**Selecting from crystals of the CsCl type by elastic constant C11**

Problem: which of the 13 crystals of the CsCl type has an elastic constant C11 of 83.2 GPa, to within 9.0 GPa? The elastic constant C11 is calculated with PBE in VASP, one candidate at a time. Earlier calculations give the mean nearest-neighbour distance of each candidate, listed below.

| candidate | mean nearest-neighbour distance (Å) |
|---|---|
| ScRu | 2.7827 |
| MgAu | 2.8596 |
| ZnNi | 2.5065 |
| InCu | 2.8547 |
| HfCo | 2.7380 |
| CdCu | 2.7759 |
| TiRu | 2.6671 |
| SrMg | 3.6254 |
| ZnCu | 2.5713 |
| GaRu | 2.6230 |
| GaCo | 2.4956 |
| TiCo | 2.5816 |
| HfCu | 2.8034 |

In earlier results for crystals of the CsCl type, the mean nearest-neighbour distance and elastic constant C11 mostly move in opposite directions, a larger mean nearest-neighbour distance going with a lower elastic constant C11. This shapes the choice. First, TiRu: 415.7 GPa. Too high. We therefore take SrMg, whose mean nearest-neighbour distance is larger (3.6254 Å), and obtain 27.3 GPa. Below target, so the next candidate has a smaller mean nearest-neighbour distance. This is MgAu, at 2.8596 Å, giving 102.2 GPa. Conclusion: the search, which took three runs, did not turn up a suitable crystal. By the guiding rule and the values obtained, the mean nearest-neighbour distance ought to lie between 2.8596 Å and 3.6254 Å. No untried candidate is in that range. The result nearest to it came from MgAu, at 102.2 GPa.